It was to be found which of 13 crystals of space group Amm2 reaches a density of 14.0 g/cm³, within 0.4 g/cm³. For this, the candidates were calculated one at a time with PET-OMAD-S, using UPET.

The following table lists the mean atomic mass of each candidate, as already known:

```
candidate     mean atomic mass (u)
BaCaZr2O6                    45.59
Al2In2SbAs2P                 73.27
Zn3AlPt3Sn                  115.88
BaNaCa5LiN2                  39.57
NaCuCl2                      39.36
NbWSi3Ge                     72.27
Ca2SnSb                      80.16
TiNbCu4                      65.83
GaAl3As4                     56.29
Ti3Nb3Si4                    53.47
Al3B3PN5                     17.87
Sc3BN4                       25.21
Hf3Zn4W3                    134.85
```

The candidates were chosen with the help of earlier results for crystals of space group Amm2, in which a higher mean atomic mass mostly goes together with a higher density. First, Ti3Nb3Si4 was calculated, with a result of 5.8 g/cm³. To bring the result up, Hf3Zn4W3 was taken next, as its mean atomic mass of 134.85 u is higher. It gave 13.9 g/cm³. The target is met by Hf3Zn4W3, which gave 13.9 g/cm³. The search took two runs.